Search for the pressure that sets the lattice parameter a of Pb (fcc)

At what pressure does the lattice parameter a of Pb (fcc) reach 4.8810 Å, within 0.0050 Å? Calculations with PBEsol in SIESTA 5.4.2 are used to answer this. The available settings are limited to 0, 1, 2 and 3 GPa.

The first run, at 0 GPa, gives 4.9763 Å. So far the value is too high. The next setting, 1 GPa, is chosen on the side indicated by the fact that pressure usually shortens the lattice parameters, and it gives 4.9430 Å. From a linear estimate through the last two points, the target lies at about 2.9 GPa. The run at the nearest available setting, 3 GPa, gives 4.8784 Å. With this result inside the tolerance, the search is complete after three runs.